# W3Mo5N8 (P-3m1): finding the biaxial strain in the (0001) plane that gives the wanted volume per atom

We calculate the volume per atom of W3Mo5N8 (P-3m1) with PBEsol in Quantum ESPRESSO 7.5 at several values of the biaxial strain in the (0001) plane, and stop when it reaches 9.60 Å³ within 0.02 Å³. At present the workflow accepts just the settings -3, -2, -1 and 0 %.

At −1 %, the first calculation yields 9.73 Å³. The last run leaves the value too high. It is known that stretching a crystal usually gives it more volume. Accordingly, the next run takes −2 %, giving 9.59 Å³.

The result matches 9.60 Å³ within the tolerance, and the search stops after two runs. By interpolation, the setting for exactly 9.60 Å³ is about −1.93 %.